Our goal: tune the strain along [010] under uniaxial stress until the volume per atom of HfZn2SnN4 (Pc) comes to 13.364 Å³, to within 0.006 Å³. Each run is a PET-MAD-S 1.6 calculation done in UPET 0.3.1. Keep in mind that runs are possible only at -0.75, 0, +0.75 and +1.5 %, and at no other setting.

The first run is at 0 %, and it gives 13.403 Å³. The result is too high. It helps to recall that stretching a crystal usually gives it more volume. Following that, we try −0.75 %, which gives 13.362 Å³. Close enough, so no further runs are needed.